The question: which of 11 point defects in crystals that contain lithium has a substitution energy of 2.5 eV, within 0.1 eV? The substitution energy is calculated with MACE-MPA-0 in MACE, one candidate at a time.

The distance to the site's neighbours of every candidate is known from earlier calculations. Here they are.

| candidate | crystal structure | defect | mean distance to neighbours (Å) |
|---|---|---|---|
| LiTlPd2 | I4/mmm | Pb-doped, cell of 32 atoms | 2.879 |
| Li2Al3AgO6 | C2/m | Si-doped, cell of 36 atoms | 1.834 |
| LiMg2Pt | R-3m | Au-doped, +2% biaxial strain in the (111) plane, cell of 32 atoms | 2.799 |
| LiPd2Sn | Heusler | Pt-doped, cell of 32 atoms | 2.745 |
| Li7NbO6 | R3 | Zn-doped, cell of 28 atoms | 2.110 |
| Li7Sn2 | Cmmm | In-doped, cell of 36 atoms | 3.055 |
| LiAlO2 | R-3m | Ge-doped, +1% biaxial strain in the (0001) plane, cell of 52 atoms | 1.934 |
| Li3FeN2 | Ibam | Ag-doped, cell of 24 atoms | 2.423 |
| LiGaTe2 | R3m | Sn-doped, cell of 28 atoms | 2.988 |
| NaLi6Sc | R-3m | Zn-doped, cell of 32 atoms | 2.879 |
| Li16Nb2N8O | R-3 | S-doped, cell of 27 atoms | 2.378 |

Earlier results on point defects in crystals that contain lithium help here. Where the distance to the site's neighbours is larger, the substitution energy is mostly lower. The next candidate is chosen on this basis.

1. Starting with In-doped Li7Sn2, we obtain 0.8 eV.
2. The last result is too low. So the next candidate has a smaller distance to the site's neighbours: Pt-doped LiPd2Sn, at 2.745 Å. It gives 0.0 eV.
3. The result for Pt-doped LiPd2Sn moved away from the target, against the rule of thumb. So the distance to the site's neighbours is not all that counts. The search continues. We are below the target. We pick a crystal with a smaller distance to the site's neighbours. That is Zn-doped Li7NbO6, with 2.110 Å, and it gives 2.5 eV.

This is the crystal we were looking for. Its result matches the target, 2.5 eV.